We want the pressure at which the lattice parameter c of Lu2GaPt8Sb (R3m) comes to 25.2748 Å, give or take 0.0500 Å. Calculations with PBEsol in VASP 6.6.1 should tell us. For this study, runs are limited to 0, 5, 10 and 20 GPa, with nothing in between.

We start at 5 GPa and get 25.8787 Å.

So far the result is too high. We know that pressure usually shortens the lattice parameters, so that points to 20 GPa as the next setting. It gives 25.2632 Å.

The search ends here, since this is within the tolerance. Total: two runs.